# Selection from crystals of four elements on the basis of mean nearest-neighbour distance

Which of 12 crystals of four elements has a mean nearest-neighbour distance of 2.72 Å, within 0.02 Å? Candidates are calculated one by one, using PBEsol in GPAW. For guidance, the mean atomic mass of each candidate, already known, is tabulated below.

```
candidate,structure,mean atomic mass (u)
MgZnHgTe3,Imm2,112.18
HfTiTaSi6,P2,63.98
MgZnSi2O6,R3,24.18
Rb2AgBiCl6,Fm-3m,70.05
MgSc4ZnSe8,F-43m,64.38
SrCaZr2O6,P4/mmm,40.61
SbAs3Te3Se3,Cm,96.62
TiTaAlRu,Pmmm,89.22
TiAlPtRu,P4mm,92.75
BaZnSO,Cmcm,62.69
Zn2AlAgS4,I-42m,49.23
LuYCl5F,I4mm,57.52
```

In crystals of four elements, earlier calculations show the mean nearest-neighbour distance tending to be larger when the mean atomic mass is higher. Candidates are chosen with this in mind.

The first calculation, for MgZnSi2O6, yields 1.82 Å.

Next comes SbAs3Te3Se3, chosen for its higher mean atomic mass of 96.62 u because the last result was too low, and it yields 2.71 Å.

This is the crystal sought, and the search ends after two runs.